Candidates: 12 crystals of space group Cmc2_1. Target: a band gap of 2.14 eV, within 0.10 eV. Method r2SCAN, code GPAW, one candidate per run. The table below lists the mean atomic mass already known for each candidate.

| candidate | mean atomic mass (u) |
|---|---|
| ZrW3Si4 | 94.39 |
| ZrHf3Si4 | 92.38 |
| Pd3PtGe4 | 100.61 |
| BaZnF4 | 46.45 |
| Cs2Te3 | 129.72 |
| Na2GeS3 | 35.80 |
| AuSi2N3 | 49.19 |
| HfGeTe4 | 126.92 |
| Cd3TeSe2 | 103.80 |
| Cs2Se3 | 100.55 |
| Cs2S3 | 72.40 |
| CuSi2N3 | 26.96 |

For crystals of space group Cmc2_1, previous results link a higher mean atomic mass to a smaller band gap in most cases, which informs the next choice.

1. For Cs2Se3, the first candidate, the band gap comes out as 1.05 eV.
2. The value is below the target, so Cs2S3 comes next. Its mean atomic mass, 72.40 u, is lower, and its result is 1.66 eV.
3. The straight line through the last two results reaches the target at a mean atomic mass of about 50.25 u, and AuSi2N3 (49.19 u) is closest among those left. It gives 2.09 eV.

The target value 2.14 eV is met by this crystal, and the search stops.